Target: a minimum direct gap of 7.65 eV for MgCu2SiS4 (I-42m), within 0.01 eV, to be reached by adjusting the biaxial strain in the (001) plane. Runs use ωB97X in VASP. Relaxation was done separately, with r2SCAN, ahead of these calculations. Runs are possible only at 0, +0.75, +1.5 and +2.25 %.

At +0.75 % the result is 7.73 eV. The result lies above the target, so a second run at +1.5 % is needed to find the direction. It gives 7.69 eV.

Following a straight line through the last two runs, about +2.25 % should hit the target. At +2.25 %, the nearest setting available, the result is 7.64 eV. This is within the tolerance, so the search ends.